The aim was to identify, among 9 crystals of four elements, a crystal whose volume per atom is 30.3 Å³ to within 0.6 Å³, with each candidate calculated in turn by PBEsol in GPAW 26.7.0.

For every candidate, the mean atomic mass was available beforehand and is given below.

\begin{tabular}{lrr}
\hline
candidate & structure & mean atomic mass (u) \\
\hline
Zn3TeSeS & Imm2 & 72.5 \\
Cu10Hg2Sb4S13 & I-42m & 66.9 \\
CdAg2SiS4 & I-42m & 60.6 \\
TaWMoSi6 & Cm & 69.9 \\
Ni3Mo3SiGe2 & P-6 & 70.8 \\
Be2SiGeAs4 & I-4 & 52.3 \\
MgZn2CdTe4 & Pm & 97.2 \\
HfFe2PbO6 & R3 & 59.3 \\
BaCrTeS & Pmm2 & 87.2 \\
\hline
\end{tabular}

Since earlier results for crystals of four elements show that a higher mean atomic mass mostly goes with a larger volume per atom, the candidates are chosen with this in mind.

The first candidate is Be2SiGeAs4, with a calculated volume per atom of 19.3 Å³. With the result below the target, we turned to Zn3TeSeS, whose mean atomic mass of 72.5 u is higher, and found 23.0 Å³. Being too low, this led us to a candidate with a higher mean atomic mass, namely BaCrTeS (87.2 u), for which the calculation gives 27.8 Å³. On a linear estimate, the target should be met at a mean atomic mass near 94.9 u. MgZn2CdTe4, with a mean atomic mass of 97.2 u, is the nearest of the remaining crystals and gives 30.6 Å³. After four runs, MgZn2CdTe4 yields 30.6 Å³, which satisfies the target.